Problem: find the pressure for which the minimum optical phonon frequency of CS2 (rutile) equals 78.47 cm⁻¹ within a tolerance of 1.00 cm⁻¹. Calculations use r2SCAN+rVV10 in VASP. Consider only 0, 0.5, 1, 1.5 and 2 GPa, since runs at any other setting are not possible here.

We begin at 0 GPa and obtain 56.35 cm⁻¹. The first value is too low, and it was obtained at an end of the range. Only one direction is left. Setting 0.5 GPa gives 65.92 cm⁻¹. From the last two runs, a linear estimate gives 1.16 GPa. The run at the nearest setting, 1 GPa, yields 73.39 cm⁻¹. A straight line through the last two runs reaches the target at about 1.34 GPa. The nearest available setting is 1.5 GPa, which gives 79.00 cm⁻¹. The value 79.00 cm⁻¹ at 1.5 GPa satisfies the condition. The search ends after four runs.